The task was to determine at which biaxial strain in the (0001) plane La4Zr3O12 (R-3) has a band gap of 3.993 eV to within 0.020 eV. I answered it with PBEsol runs in VASP 6.6.1. My runs are restricted to a fixed set of settings, namely -1, -0.5, 0, +0.5 and +1 %.

Starting point: 0 %, result 3.938 eV. With the value too low and only one run done, I chose −0.5 % as a probe. It gave 3.994 eV. The result lies within the tolerance of the target, so no further runs are needed.